The question here: at what biaxial strain in the (001) plane does the volume per atom of SrTi2PbO6 (P4/mmm) reach 11.96 Å³, within 0.04 Å³? We answer it with PBE calculations in the unnamed code. In this set of calculations, runs are possible at -2.4, -1.2, 0, +1.2 and +2.4 % and nowhere in between.

The first run, at +1.2 %, gives 12.53 Å³. So far the result is too high. We know that stretching a crystal usually gives it more volume. That points us to 0 %, and this run gives 12.34 Å³. A linear estimate from the last two points puts the target near -2.4 %, so we run at -2.4 %, the closest setting, and get 11.98 Å³. This lands close enough to 11.96 Å³, and we stop.

For reference, every run from this section is collected in the following table, from first to last.

```
strain (%)  volume per atom (Å³)
1.2                        12.53
0                          12.34
-2.4                       11.98
```